### Searching among crystals of space group P4/mmm that contain molybdenum for a crystal with a prescribed basal-plane Drude plasma energy

Which of 14 crystals of space group P4/mmm that contain molybdenum has a basal-plane Drude plasma energy of 8.113 eV, to within 0.200 eV? To answer this, the basal-plane Drude plasma energy is calculated candidate by candidate with PBEsol, using VASP 6.6.1. The following table lists the volume per atom of each candidate, as known from earlier calculations.

```
candidate  volume per atom (Å³)
Ti2RuMo                  14.671
NbPtMo2                  15.672
Ta3Mo                    16.990
Ta2NbMo3                 16.317
Ti3Cu2Mo                 14.484
W3Mo                     15.631
Ti3Ni2Mo                 13.860
Ta2WMo3                  16.086
AlIrMo2                  14.742
NbMo3                    15.800
TiTa2Mo3                 16.026
TaMo                     16.398
WMoSi4                   13.331
Ru2WMo                   14.459
```

In earlier results for crystals of space group P4/mmm that contain molybdenum, those with a larger volume per atom have mostly shown a higher basal-plane Drude plasma energy too, and the selection of candidates relies on this.

1. As the first candidate we take AlIrMo2. Its basal-plane Drude plasma energy comes out at 4.335 eV.
2. Since the result lies below the target, we turn to a crystal with a larger volume per atom, namely Ta3Mo at 16.990 Å³. It gives 8.064 eV.

The crystal therefore matches the target within the tolerance and is the one the search was looking for.